**Which of the crystals of three elements has the wanted minimum direct gap?**

Which crystal has a minimum direct gap of 0.898 eV, within 0.200 eV? There are 13 crystals of three elements to choose from. We calculate the minimum direct gap for one at a time, with MS2 in VASP 6.6.1. The crystal structures were relaxed beforehand with r2SCAN. We start from the mean atomic mass, which is known for all candidates:

```
candidate          mean atomic mass (u)
MgIn2Se4 (I-42m)                     81
BiSbO3 (R-3)                         76
AlIn7As8 (Pmm2)                      89
K2PtCl6 (Fm-3m)                      54
Ag3BiS3 (R3c)                        90
MnSnO3 (R-3)                         44
Lu3NbO7 (Cmmm)                       66
Pb5Te2Se3 (R-3m)                    153
YAsO4 (I4_1/amd)                     38
GaAgSe2 (P3m1)                       84
NaNO2 (Imm2)                         17
LuTaO4 (P2/c)                        70
Al2Ga3As5 (I-4m2)                    64
```

Among crystals of three elements, a higher mean atomic mass mostly goes with a smaller minimum direct gap. This is known from earlier results, and it guides our choice. We start with GaAgSe2. The result is 0.461 eV. The result lies below the target. So we turn to BiSbO3, which has a lower mean atomic mass of 76 u. Its value is 2.640 eV. The value exceeds the target. Next is MgIn2Se4, with a higher mean atomic mass, namely 81 u. The calculation gives 1.509 eV. After three runs, the search ends without a match for 0.898 eV. The mean atomic mass we need lies between 81 u and 84 u. This follows from the results and the rule that guided the search. No untried candidate lies in that window. The closest value we found was 0.461 eV, for GaAgSe2.